The goal is an elastic constant C11 of 82.9 GPa, within 2.0 GPa. We test 10 crystals that contain potassium one by one, using AM05 in SIESTA. For each candidate, the volume per atom is known from earlier calculations. The values are as follows.

| candidate | volume per atom (Å³) |
|---|---|
| KGeI2Br (P4/mmm) | 37.9 |
| KBaI2Br (P4/mmm) | 55.2 |
| KLaBrN (R3m) | 25.3 |
| KI (rock salt) | 45.3 |
| Rb3K3Ag2O2 (P-4m2) | 32.4 |
| KH (rock salt) | 23.1 |
| Rb3K3Cu2O2 (P-4m2) | 31.6 |
| CsK2P (Heusler) | 33.6 |
| KMgScN2 (P-4m2) | 19.1 |
| KCl (rock salt) | 32.2 |

The choice follows a trend from earlier results for crystals that contain potassium: where the volume per atom is larger, the elastic constant C11 is mostly lower.

We start with KGeI2Br. It gives 49.5 GPa. Since the value is too low, we try KLaBrN. Its volume per atom of 25.3 Å³ is smaller. The result is 82.9 GPa. The tolerance is met. The search is complete after two runs.